This search covers 9 crystals of space group Fm-3m that contain chlorine. The target is a maximum zone-centre phonon frequency without LO shift of 355.29 cm⁻¹, within 8.00 cm⁻¹. PET-OMat-S calculations in UPET are run for one candidate at a time.

The volume per atom of each candidate is known from earlier calculations. The values are listed below.

\begin{tabular}{lr}
\hline
candidate & volume per atom (Å³) \\
\hline
Rb2MoCl6 & 30.06 \\
VMoCl2F6 & 14.20 \\
VCrCl2F6 & 13.24 \\
Cs2SnCl6 & 34.59 \\
Cs2LiLaCl6 & 31.88 \\
Rb2HfCl6 & 31.48 \\
VWCl2F6 & 15.16 \\
Ag2PtCl6 & 24.05 \\
Rb2TeCl6 & 32.71 \\
\hline
\end{tabular}

Within crystals of space group Fm-3m that contain chlorine, the volumes per atom and maximum zone-centre phonon frequencies without LO shift from earlier results mostly move in opposite directions. A larger volume per atom thus points to a lower maximum zone-centre phonon frequency without LO shift. This guides which candidate is tried next.

Candidate one is Rb2MoCl6. Its calculated maximum zone-centre phonon frequency without LO shift is 316.39 cm⁻¹. The target is higher than this result. A candidate with a smaller volume per atom is therefore chosen. VWCl2F6, at 15.16 Å³, gives 722.46 cm⁻¹. The target is lower than this result. A candidate with a larger volume per atom is therefore chosen. Ag2PtCl6, at 24.05 Å³, gives 353.35 cm⁻¹. This crystal meets the requirement. The search ends after three runs.